Choosing the thickness of a hydrogen-capped film with (001) faces that gives Si (diamond) its target electron affinity

The electron affinity of Si (diamond) is to be brought to 3.747 eV, within 0.020 eV, by choosing the thickness of a hydrogen-capped film with (001) faces. Each run is a PBE calculation in CP2K. The crystal structures had previously been relaxed with PBEsol. Restrict the search to 4.1, 6.8, 9.5 and 12.2 Å, since these are the only settings at which runs can be carried out.

Starting at 6.8 Å, the calculation gives 3.478 eV. The value is below the target. With a single run the direction is unknown, so we try 4.1 Å, which gives 3.329 eV. The last step went the wrong way, so we go to 9.5 Å, on the other side. It gives 3.659 eV. Since the last step did not go far enough, 12.2 Å is tried next, giving 3.747 eV. That lies within the tolerance, and the search is complete after four runs.